The search seeks, among 15 crystals of the Cu3Au type, one with a Drude plasma energy of 4.54 eV to within 0.20 eV, calculating each candidate in turn with r2SCAN in the unnamed plane-wave code.

Earlier calculations provide the Fermi velocity for every candidate, as shown below.

```
candidate  mean Fermi velocity (×10⁵ m/s)
ZrIr3                                 5.3
Pt3Sn                                 3.3
TaRh3                                 5.6
TiIr3                                 4.9
TiNi3                                 2.2
Ag3Sn                                12.2
ScGa3                                 7.1
TiAl3                                 5.4
LuPt3                                 4.2
Zr3Si                                 3.8
LuPd3                                 4.7
Al3Mo                                 5.8
LaPd3                                 7.9
HfIr3                                 5.2
CuW3                                  6.7
```

Earlier results for crystals of the Cu3Au type show that those with a higher Fermi velocity mostly have a higher Drude plasma energy, which guides the choice of candidates.

The first candidate, Pt3Sn, gives a Drude plasma energy of 2.36 eV. Since the value is too low, CuW3 follows, with its higher Fermi velocity of 6.7 ×10⁵ m/s. The result is 6.52 eV. From the last two results, a linear estimate gives a Fermi velocity of about 5.1 ×10⁵ m/s. The closest candidate left is HfIr3 (5.2 ×10⁵ m/s), which gives 6.00 eV. Too high, so the search turns to a lower Fermi velocity, choosing Zr3Si (3.8 ×10⁵ m/s), which gives 4.63 eV. This crystal meets the criterion, and the search concludes after four runs.